### Formation energy across crystals that contain niobium: a targeted search

With RPA@r2SCAN in VASP, 11 crystals that contain niobium are calculated one at a time until a formation energy within 0.08 eV/atom of -0.58 eV/atom is found. Before these calculations, all structures were relaxed with r2SCAN. Below is the known mean atomic mass of every candidate.

```
candidate,structure,mean atomic mass (u)
NbGaO2,R-3m,48.7
NbRuO4,Cmmm,43.0
NbRe,Cmmm,139.6
Nb3Ag,Fm-3m,96.6
TaNb2N3,R32,68.1
NbCo2,cubic Laves,70.3
K2TaNbO6,Cm,44.8
NbAlCu2,P4/mmm,61.7
TaNb,R-3m,136.9
HfNbAlN3,P-3m1,56.7
Nb3Co2Cu,P4/mmm,76.7
```

Among crystals that contain niobium, earlier calculations indicate that a higher mean atomic mass usually goes with a higher formation energy, and the search is guided accordingly. NbCo2 is calculated first, giving a formation energy of -0.09 eV/atom. Too high. Moving to a lower mean atomic mass, the search takes HfNbAlN3, whose mean atomic mass is 56.7 u, and obtains -1.34 eV/atom. On a linear estimate the target corresponds to a mean atomic mass of about 65.0 u. Among those left, TaNb2N3 lies closest with 68.1 u. Its result is -1.24 eV/atom. After three runs, the search was stopped. The selection rule, applied to the data collected, places the required mean atomic mass between 68.1 u and 70.3 u. No untried candidate lies within these bounds. Nearest result: NbCo2, with -0.09 eV/atom.